Finding the biaxial strain in the (010) plane that gives Ti3NbO8 (P2/m) a chosen density

Here the biaxial strain in the (010) plane serves as the setting to be tuned. The goal is a density of 4.42 g/cm³ for Ti3NbO8 (P2/m), within 0.01 g/cm³, as calculated with MACE-MPA-0 in MACE 0.3.16. Runs could be carried out at -1, 0, +1 and +2 % and at no other setting.

The first run, at 0 %, gives 4.53 g/cm³. The last result was too high. The correction follows from the fact that stretching a crystal usually lowers its density. The next run was made at +1 %. This gave 4.48 g/cm³. A linear estimate puts the target at roughly +2.2 %. The nearest setting, +2 %, gives 4.42 g/cm³. The result meets the target of 4.42 g/cm³ within the tolerance. No further run is needed, and the search ends after three runs.